**Finding the biaxial strain in the (100) plane that gives NiB (Cmcm) a chosen volume per atom**

For NiB (Cmcm), the task is to find the biaxial strain in the (100) plane at which the volume per atom equals 7.838 Å³ to within 0.010 Å³. The runs below are PBEsol calculations done in GPAW. The set of allowed settings is limited to -2.4, -1.6, -0.8 and 0 %.

We start at 0 %. This gives 7.860 Å³. We know that stretching a crystal usually gives it more volume. With the current value too high, this points to -0.8 % as the next setting, which gives 7.810 Å³. The search ends without a match. Between -0.8 % and 0 % the result passes 7.838 Å³, yet both values stay outside the tolerance. The best available choice is 0 %, which gives 7.860 Å³. A linear estimate places the target at about -0.35 %.